We seek the strain along [110] under uniaxial stress at which the uniaxial stress of TiNbO4 (I-4m2) equals 2.1 GPa to within 0.2 GPa. The calculations use MACE-MPA-0 as implemented in MACE 0.3.16. Runs are limited to -1.6, -0.8, +0.8 and +1.6 %, and no intermediate settings are available.

The initial calculation at +0.8 % yields 1.1 GPa. So far the value is too low. It is known that more stretching needs more tensile stress. The search therefore moves to +1.6 %, which gives 2.2 GPa. This agrees with the target of 2.1 GPa within the tolerance, and the search ends after two runs.